Among 12 crystals of space group Cmmm, one with a maximum zone-centre phonon frequency without LO shift of 816.01 cm⁻¹, within 30.00 cm⁻¹, was searched for by calculating candidates one by one with PET-OMat-S in UPET. For each candidate, the table below lists the mean nearest-neighbour distance from earlier calculations.

| candidate | mean nearest-neighbour distance (Å) |
|---|---|
| NaCoF4 | 1.966 |
| SnSiO4 | 1.853 |
| GeSnO4 | 1.953 |
| Ag3Au | 2.927 |
| ZrHf2TaN4 | 2.240 |
| TiSi3O8 | 1.803 |
| Ni3Ag2Ru5 | 2.569 |
| NbWSi4 | 2.659 |
| In3CoNi2 | 2.611 |
| ZrSiO4 | 1.865 |
| Ni3RuSi8 | 2.364 |
| Re3MoO12 | 1.890 |

In earlier results for crystals of space group Cmmm, those with a larger mean nearest-neighbour distance were mostly found to have a lower maximum zone-centre phonon frequency without LO shift, and the candidates were selected accordingly.

We began with NaCoF4, whose maximum zone-centre phonon frequency without LO shift comes out as 560.05 cm⁻¹. The result falls short of the target. Moving to a smaller mean nearest-neighbour distance, we calculated TiSi3O8 (1.803 Å) and obtained 874.62 cm⁻¹. From the last two results, a straight line meets the target at a mean nearest-neighbour distance of roughly 1.833 Å. Among those left, SnSiO4 is nearest with 1.853 Å, and its result is 794.53 cm⁻¹. With this result within the tolerance, the crystal meets the target of 816.01 cm⁻¹, and no further candidates were examined.